We wanted to find the biaxial strain in the (001) plane at which the mean nearest-neighbour distance of PbTiO3 (P4mm) came to 1.9989 Å, within 0.0010 Å, and answered this with PET-MAD-S 1.6 calculations in UPET 0.3.1. Calculations were limited to the settings 0, +0.8, +1.6 and +2.4 %.

At 0 %, the first calculation gave 1.9851 Å. At this stage the value was too low. It is known that stretching a crystal usually moves its atoms apart. The search therefore continued with +1.6 %, and the result was 1.9990 Å. The result was close enough to 1.9989 Å, within the tolerance, and the search stopped here.